Search over share of Si replaced by Sn for a target maximum zone-centre vibration frequency in Si (diamond)

The aim here is to find the share of Si replaced by Sn at which the maximum zone-centre vibration frequency of Si (diamond) reaches 429.9 cm⁻¹ within 20.0 cm⁻¹, using PBEsol calculations in SIESTA 5.4.2. Runs are available at 0, 37.5, 62.5, 75 and 100 % and at no other settings, which means the setting in question can only be one of these.

A first calculation at 75 % yields 319.4 cm⁻¹. Being too low, this value calls for a second run to settle the direction, made at 100 % and giving 191.5 cm⁻¹. Drawing a straight line through the two most recent points puts the target at roughly 53 %, and the run at 62.5 %, the nearest available setting, yields 332.2 cm⁻¹. A straight line through the last two runs reaches the target at about 36 %, so the nearest available setting, 37.5 %, is taken next and gives 428.5 cm⁻¹. Since the value is within the tolerance, the search ends at this run, having used four runs in total.